### A search through crystals of two elements for a given elastic constant C12

This search covers 10 crystals of two elements. The goal is an elastic constant C12 of 63.5 GPa, within 6.0 GPa. Candidates are calculated one at a time with LDA in SIESTA 5.4.2. The volume per atom of each candidate was calculated earlier. The next table gives these values.

| candidate | structure | volume per atom (Å³) |
|---|---|---|
| YP | rock salt | 21.5 |
| GaP | zinc blende | 19.9 |
| TaAl3 | I4/mmm | 15.1 |
| CuPd | CsCl type | 12.6 |
| AlNi | CsCl type | 11.4 |
| RuO2 | Pa-3 | 9.2 |
| NaAu2 | cubic Laves | 19.5 |
| AlCo | CsCl type | 10.9 |
| CuIr | P4/mmm | 12.6 |
| Ag2O | Pn-3m | 16.8 |

We know something about crystals of two elements from earlier results. When their volume per atom rises, their elastic constant C12 mostly falls. So a candidate with a larger volume per atom likely has a lower elastic constant C12.

We start with YP. The result is 26.5 GPa. We are below the target. Next is NaAu2, with a smaller volume per atom of 19.5 Å³. Its result is 78.9 GPa. The last two results give a linear estimate. The target should lie at a volume per atom of about 20.1 Å³. Among those left, GaP is closest at 19.9 Å³. It yields 61.5 GPa. GaP gives 61.5 GPa, which is within the tolerance. The search is complete after three runs.